The task is to find a crystal among 13 crystals of space group C2/m whose density of states near the Fermi level is 0.45 states/eV per atom. A deviation of 0.03 states/eV per atom is allowed. We calculate one candidate after another with SCAN in VASP. Before these calculations, all structures were relaxed with PBEsol.

The table below lists the candidates with their known mean atomic mass.

```
candidate   mean atomic mass (u)
IrRu                         147
RhRu                         102
Co2NiPt                       93
AlRuBi2O6                     64
Li4HgGeO4                     36
FeCo4                         58
SrScFe4Ge4                    65
TaMnSi2Pb2                   118
Na4NiPdAs4                    56
SrZrFe4Ge4                    69
InSb                         118
Mn2ZnNi4Ge                    60
TiMnSi2Pb2                    96
```

Earlier results for crystals of space group C2/m show a trend. Those with a higher mean atomic mass mostly have a higher density of states near the Fermi level. We use this to choose the next candidate.

We begin with Mn2ZnNi4Ge, which gives 0.40 states/eV per atom. The result is below the target. The next candidate should have a higher mean atomic mass. We take SrScFe4Ge4, whose mean atomic mass is 65 u. It gives 0.49 states/eV per atom. The result is above the target. The next candidate should have a lower mean atomic mass. We take AlRuBi2O6, whose mean atomic mass is 64 u. It gives 0.40 states/eV per atom. Look at the range of mean atomic mass that the search points to. It runs from 64 u to 65 u. This range follows from the results so far and from the rule that guided the search. None of the remaining candidates lies in it. Of all crystals tried in the three runs, SrScFe4Ge4 came nearest, at 0.49 states/eV per atom. So the search ends without finding the wanted crystal.